Picking out a crystal of wanted electronic permittivity from crystals of space group P-42m

The goal is an electronic permittivity of 5.872, within 0.060, among 10 crystals of space group P-42m. Each candidate is calculated in turn, using PBE in VASP.

Earlier calculations give the band gap of each candidate, listed below.

```
candidate       band gap (eV)
NaLi2TiCuSe4             1.57
Al2GaInP4                1.44
CaZn6CdS8                1.87
ScAlIn2N4                1.36
ScAlGa2N4                2.40
Sc2GaInN4                1.52
ZrHf2TiO8                3.35
NaSrLaTi4PbO12           1.71
Hf2TiSnO8                3.17
Zr2HfTiO8                3.36
```

Earlier results for crystals of space group P-42m show that those with a larger band gap mostly have a lower electronic permittivity. This guides the choice of candidates.

The first candidate is NaSrLaTi4PbO12, with an electronic permittivity of 6.945. With the result too high, we turn to ScAlGa2N4, which has a larger band gap (2.40 eV). Result: 6.016. The value lies above the target. Next is Hf2TiSnO8, whose band gap of 3.17 eV is larger, and it gives 5.541. After three runs, no untried candidate has a band gap between 2.40 eV and 3.17 eV, which is the range where the results and the search rule place the wanted crystal. Closest was ScAlGa2N4, with 6.016.